For Si9Ge5 (R3m) we search for the strain along [0001] under uniaxial stress that gives a minimum direct gap of 0.717 eV within 0.005 eV. Each run is a PBE calculation in Quantum ESPRESSO 7.5. Calculations can be done at -1.5, -0.75, 0, +0.75 and +1.5 %, and at no other setting.

A first calculation at +0.75 % yields 0.817 eV. We are above the target and do not yet know which way to move. So the next run is at +1.5 %, which gives 0.820 eV. The value moved away from the target, so we switch sides and run at -0.75 %. The result is 0.779 eV. Right direction, too small a step. So we continue to -1.5 % and get 0.714 eV. That is close enough to 0.717 eV to count, so the search ends after four runs.